Here we search for the share of Co replaced by Pd that brings the lattice parameter b of TaCo2Mo (Cmmm) to 7.3098 Å, to within 0.0100 Å. Each trial is a calculation with PBEsol in VASP. Only 0, 6.25, 12.5 and 25 % are available as settings for the runs, and any answer must be chosen from among them.

At 25 %, the starting point of the search, the result is 7.5445 Å. Since the first run sat at the edge of the available settings and its value was too high, all remaining candidates lie on one side. Of these, 12.5 % comes next, and it gives 7.3847 Å. The last two runs define a straight line that crosses the target at around 6.6 %. At 6.25 %, the closest setting to that, the result is 7.3095 Å. That result is close enough to the target, 7.3098 Å, and the search ends after three runs.